Choice of biaxial strain in the (0001) plane for a target mean nearest-neighbour distance in AlB2 (P6/mmm)

The biaxial strain in the (0001) plane at which the mean nearest-neighbour distance of AlB2 (P6/mmm) equals 1.90 Å, to within 0.01 Å, is found by calculations in VASP with PBEsol. Only the following settings are available for calculation: -4.5, -3, -1.5 and 0 %.

A first calculation at 0 % returns 1.95 Å. The last result is too high, and stretching a crystal usually moves its atoms apart. Accordingly, -1.5 % is tried next. It yields 1.92 Å. Fitting a straight line to the last two runs gives roughly -2.5 %. The closest setting is -3 %, where the value is 1.90 Å. This meets the target: at -3 %, the value is 1.90 Å. The search took three runs.

All runs are summarised below, in the order of execution.

```
strain (%)  mean nearest-neighbour distance (Å)
0                                          1.95
-1.5                                       1.92
-3                                         1.90
```